For TeSe5 (C2), we search for the biaxial strain in the (001) plane that brings the in-plane stress to 0.34 GPa within 0.08 GPa. Each run is a PBE+D3(BJ) calculation in VASP. We can run the calculation at -2.4, -1.2, +1.2 and +2.4 %, and at no other setting.

A first run at -2.4 % yields -0.91 GPa. The result so far is too low, and more stretching needs more tensile stress. On that basis the search continues with -1.2 %, which returns -0.43 GPa.

A linear estimate from the last two runs puts the target near +0.7 %. We run at +1.2 %, the closest setting available, and get 0.35 GPa. This meets the target of 0.34 GPa within the tolerance, so no further runs are needed.